For SrSiGePbO6 (Pmmm), I searched for the biaxial strain in the (001) plane that gives a volume per atom of 11.07 Å³ within 0.04 Å³, using calculations with PBEsol in Quantum ESPRESSO. My calculations are limited to the settings -1.5, 0, +1.5 and +3 %.

For a starting point I chose 0 %. This gave 10.56 Å³. Because stretching a crystal usually gives it more volume, and my value was too low, I tried +1.5 % next and obtained 10.80 Å³. From a linear estimate based on the last two runs, the target should be at about +3.2 %. I ran the closest available setting, +3 %, and got 11.06 Å³. Since this lies within the tolerance, I took it as the final result and stopped.